**Finding a crystal with a chosen electron affinity among films with (11-20) faces**

The task is to find a crystal among 9 films with (11-20) faces whose electron affinity is 3.6 eV. A deviation of 0.1 eV is allowed. We calculate one candidate after another with PBEsol in GPAW 26.7.0.

Previous calculations provide the band gap for all candidates. They are listed in the following table.

| candidate | crystal structure | film | band gap (eV) |
|---|---|---|---|
| Si3GeSn2(11-20) | P3m1 | 8.2 Å, H-capped | 0.953 |
| Rb4PdPtC4(11-20) | P-3m1 | 8.0 Å | 0.788 |
| In3SbAs2(11-20) | P3m1 | 6.6 Å | 0.286 |
| CsRbH2(11-20) | R-3m | 10.7 Å | 1.902 |
| Sr4Ca6S5F10(11-20) | – | 10 Å, Sr at the surface | 2.784 |
| MgSe(11-20) | wurtzite | 6.3 Å | 2.841 |
| LiBC(11-20) | P6_3/mmc | 8.2 Å | 1.204 |
| SiGe2Pb(11-20) | R3m | 4.2 Å | 0.280 |
| AlAs(11-20) | wurtzite | 4.0 Å | 1.973 |

Earlier results for films with (11-20) faces show a trend. Those with a larger band gap mostly have a smaller electron affinity. We use this to choose the next candidate.

The first candidate is Sr4Ca6S5F10(11-20). Its electron affinity comes out as 1.3 eV. This is too low. So we pick a crystal with a smaller band gap: Si3GeSn2(11-20), with 0.953 eV. It gives 3.6 eV. The search ends with Si3GeSn2(11-20). Its value of 3.6 eV meets the target of 3.6 eV. It took two runs.